### Share of Ga replaced by In as a route to a target volume per atom in Ga3AsP2 (Cc)

For Ga3AsP2 (Cc), we seek the share of Ga replaced by In at which the volume per atom comes to 20.89 Å³ within 0.30 Å³, using r2SCAN calculations in VASP. Calculations are available only at 0, 33.3, 66.7, 83.3 and 100 %, so the answer must be chosen from these settings.

The search begins at 66.7 % with a value of 24.58 Å³. The result lies above the target, but one run cannot tell which way the setting should move. A run at 33.3 % gives 22.72 Å³. From a linear estimate based on the last two runs, the target should lie near 0 %. The run at 0 %, the nearest available setting, gives 21.01 Å³. The target of 20.89 Å³ is thereby reached within the tolerance, after three runs in total.